Find one of 11 crystals of space group F-43m whose maximum zone-centre phonon frequency without LO shift is 360.02 cm⁻¹, within 30.00 cm⁻¹. You compute the candidates one after another using SevenNet-l3i5 in SevenNet 0.13.0. The table below lists the mean atomic mass of every candidate, which is already known.

```
candidate   mean atomic mass (u)
BaZrNbSnO6                 53.62
TiSiO4                     23.32
HfSiO4                     45.10
CuAuPtSn                  143.58
CsLiCrO4                   36.55
ZrSiO4                     30.55
BaSrTbTaO6                 66.08
Cd4SiSnO8                  51.74
Fe2NiSn                    72.27
Li2GaAu                    70.14
Zn4SiSnO8                  38.31
```

Among crystals of space group F-43m, those with a higher mean atomic mass mostly have a lower maximum zone-centre phonon frequency without LO shift in earlier results, and this guides our choice. The search begins with Cd4SiSnO8. The calculation yields a maximum zone-centre phonon frequency without LO shift of 732.63 cm⁻¹. Since the value exceeds the target, Fe2NiSn comes next, with a higher mean atomic mass of 72.27 u. It gives 198.12 cm⁻¹. A linear estimate from the last two results points to a mean atomic mass near 66.05 u. The closest remaining candidate is BaSrTbTaO6 (66.08 u), which yields 817.04 cm⁻¹. To bring the value down, you take Li2GaAu, with a higher mean atomic mass (70.14 u), and obtain 362.97 cm⁻¹. The value is close enough to 360.02 cm⁻¹, so this crystal is the answer.